Searching films with (100) faces for a target electron affinity

Using r2SCAN in VASP, we work through 11 films with (100) faces, one at a time, in search of an electron affinity of 2.852 eV within 0.200 eV. For the structures, we rely on a prior relaxation with PBEsol. Previous calculations already determine the band gap for every candidate, which the table summarises.

| candidate | crystal structure | film | band gap (eV) |
|---|---|---|---|
| Pb5TeSe4(100) | C2/m | 12.6 Å | 0.865 |
| SiGe(100) | C2/m | 12.8 Å, H-capped | 1.095 |
| SiGeSn(100) | Imm2 | 4.1 Å, H-capped | 2.088 |
| Li2CdSiO4(100) | C2/m | 14.4 Å | 2.296 |
| MgHg2Te2S(100) | Imm2 | 8.9 Å | 0.890 |
| AgIO4(100) | I-42m | 10.4 Å | 0.630 |
| TiO2(100) | Pbcn | 9.1 Å | 2.825 |
| CdCu2SiTe4(100) | I-42m | 12.2 Å | 0.691 |
| Y3P3Se2O10(100) | – | 10 Å, Se at the surface | 2.266 |
| Zn3Hg2Te5(100) | I-4m2 | 6.6 Å | 1.268 |
| KLaTiO4(100) | P4/nmm | 3.8 Å | 3.943 |

Earlier results establish a rule that holds for films with (100) faces: as the band gap rises, the electron affinity mostly falls. This rule steers the search.

The first candidate is CdCu2SiTe4(100), and its electron affinity comes out as 4.695 eV. The value exceeds the target, so we move to SiGeSn(100), whose band gap of 2.088 eV is larger. It gives 2.974 eV. SiGeSn(100) meets the target with 2.974 eV, after two runs.